The strain normal to the plane of ReW2MoS8 (P-6m2) is to reach −0.9 %, within 0.1 %, by choice of the biaxial strain in the (0001) plane. Runs use PBE+D3(BJ) in GPAW. The settings open to calculation are -2, -1, +1 and +2 %, and no others.

At −2 % the result is 1.2 %.

The current value is too high. It is known that a crystal that is stretched in a plane usually gets thinner across it. The next setting is therefore −1 %, giving 0.6 %.

The step moved toward the target but fell short. At +1 % the result is −0.5 %.

By a straight line through the last two runs, the target lies near +1.7 %. At +2 %, the nearest available setting, the result is −0.9 %.

This meets the target within the tolerance. The search ends after four runs.